To find the biaxial strain in the (10-10) plane at which CdAuSn2 (P-3m1) has an in-plane stress of -1.332 GPa (within 0.300 GPa), I did a series of PBEsol runs with SIESTA 5.4.2. The calculations can only be run at -3, -1.5, +1.5 and +3 %.

I started at -3 %, which gave -2.550 GPa. So far the value had come out too low. As more stretching needs more tensile stress, the sensible next step was -1.5 %, and that run gave -1.163 GPa. That falls within the tolerance, so no further runs were needed. Interpolating between the runs, exactly -1.332 GPa would be reached at about -1.68 %.